# Mean nearest-neighbour distance of Th3Ge2 (P4/mbm) as a function of biaxial strain in the (001) plane

For Th3Ge2 (P4/mbm), the aim is a mean nearest-neighbour distance of 2.942 Å within 0.003 Å, reached by varying the biaxial strain in the (001) plane. The runs use PET-OMat-S in UPET 0.3.1. Runs can be carried out at -2.25, -1.5, -0.75 and 0 %, and at no other setting.

A first calculation at 0 % yields 2.978 Å. Physical reasoning fixes the next step. The present value is too high, and stretching a crystal usually moves its atoms apart, so the search continues with -0.75 %, giving 2.959 Å. A straight line through the last two runs reaches the target at about -1.42 %. The nearest available setting is -1.5 %, which gives 2.940 Å. This value lies within the tolerance of the target, so the search stops here.